This section searches 11 films with (10-10) faces for a crystal with an ionisation energy of 3.1 eV, allowing a deviation of 0.1 eV. Calculations with PBE in CP2K 2026.2 are carried out for one candidate after another. The atomic positions and cell shapes were optimized in advance with another method, PBEsol. The table below lists the band gap of each candidate, taken from earlier calculations.

\begin{tabular}{lrrr}
\hline
candidate & crystal structure & film & band gap (eV) \\
\hline
Li3P(10-10) & P6\_3/mmc & 3.6 Å & 0.9 \\
MgO(10-10) & wurtzite & 8.6 Å & 2.7 \\
ZnTe(10-10) & wurtzite & 14.8 Å & 1.6 \\
GaN(10-10) & wurtzite & 8.3 Å & 1.7 \\
LuF3(10-10) & P-3m1 & 13.4 Å & 6.9 \\
Sc2AlGa3N6(10-10) & P31m & 4.9 Å & 1.5 \\
Cs3RbI2Br2(10-10) & R-3m & 6.0 Å & 2.9 \\
ScGa2N3(10-10) & – & 8 Å, Sc at the surface & 1.5 \\
CsRbCl2(10-10) & P-3m1 & 4.0 Å & 4.4 \\
ScAl3In2N6(10-10) & P31m & 14.8 Å & 1.7 \\
Pb2SeS(10-10) & R-3m & 4.9 Å & 1.2 \\
\hline
\end{tabular}

Among films with (10-10) faces, a larger band gap has mostly gone with a higher ionisation energy in earlier results, and the search makes use of this.

The calculation for LuF3(10-10), the first candidate, gives 8.9 eV. The value exceeds the target. The next choice is Li3P(10-10), which has a smaller band gap of 0.9 eV, and the calculation gives 3.1 eV. This crystal meets the target of 3.1 eV within the tolerance, and the search ends after two runs.